**Selecting among crystals that contain sulfur by band gap**

The task is to find, among 10 crystals that contain sulfur, a crystal whose band gap is 1.5 eV within 0.1 eV. Each candidate is calculated in turn with PBE0, using PySCF. The geometries are those obtained by relaxing each crystal with PBE+D3(BJ). The following table gives the known mean atomic mass for every candidate.

\begin{tabular}{lrr}
\hline
candidate & structure & mean atomic mass (u) \\
\hline
SiS2 & Ibam & 30.74 \\
In4TeSe2S & P3m1 & 97.11 \\
Mo2SeS3 & P3m1 & 61.18 \\
MoSeS & P-3m1 & 68.99 \\
PtSeS & P3m1 & 102.04 \\
SnS2 & P6\_3mc & 60.94 \\
ZrSnSeS3 & P3m1 & 64.18 \\
Mo2Se3S & P3m1 & 76.81 \\
InS & P6\_3/mmc & 73.44 \\
WTeS & R3m & 114.50 \\
\hline
\end{tabular}

Among crystals that contain sulfur, a higher mean atomic mass mostly goes with a smaller band gap, as earlier results show. The search uses this to pick candidates.

1. The first candidate is ZrSnSeS3, with a band gap of 1.8 eV.
2. Too high, so we move to a higher mean atomic mass. For InS, with 73.44 u, the result is 2.2 eV.
3. For InS, the result lies further from the target than before. This shows that the mean atomic mass does not determine everything. Since the value is too high, we pick In4TeSe2S with its higher mean atomic mass (97.11 u) and obtain 1.5 eV.

This crystal is the one sought, and the search ends.